Task: search 9 crystals that contain magnesium for a band gap of 1.496 eV within 0.090 eV, running PBEsol in GPAW for one candidate at a time. Structures: relaxed with PBE before the calculations reported here. The candidates, with their known mean atomic mass:

| candidate | mean atomic mass (u) |
|---|---|
| MgZnO2 (R-3m) | 30 |
| MgZn3S4 (P3m1) | 44 |
| MgScAg2 (P4/mmm) | 71 |
| MgZnB4C4 (P2/m) | 18 |
| MgZrCl3 (Cmcm) | 44 |
| MgZnSe2 (P3m1) | 62 |
| MgHg3Te2S2 (P3m1) | 118 |
| Mg4Zn4TeSe7 (Pm) | 65 |
| CaMgH4 (P2_1/m) | 11 |

Guide: in earlier results for crystals that contain magnesium, the band gap is mostly smaller where the mean atomic mass is higher. We start with CaMgH4: 2.176 eV. This is too high, so a crystal with a higher mean atomic mass comes next: MgZnO2, with a mean atomic mass of 30 u. It gives 2.342 eV. Against the rule of thumb, MgZnO2 lands further from the target. Clearly mean atomic mass alone does not decide, and we continue. To bring the value down, we choose a higher mean atomic mass. MgZnSe2 has 62 u and gives 1.467 eV. Its value matches 1.496 eV within the tolerance, so this is the crystal looked for.